The goal is the share of Ni replaced by In at which NiBr2 (R-3m) has a lattice parameter a of 3.666 Å, to within 0.005 Å. Runs use PBE+D3(BJ) in VASP 6.6.1. Only the settings 0, 8.33, 14.29 and 25 % are available for runs.

Starting at 14.29 %, the result is 3.689 Å.

Too high, but one run alone gives no direction. A second run at 0 % gives 3.639 Å.

The last two runs, joined by a straight line, point to about 7.7 %. The closest setting we can use is 8.33 %, giving 3.669 Å.

This matches the target of 3.666 Å within tolerance. The search stops after three runs.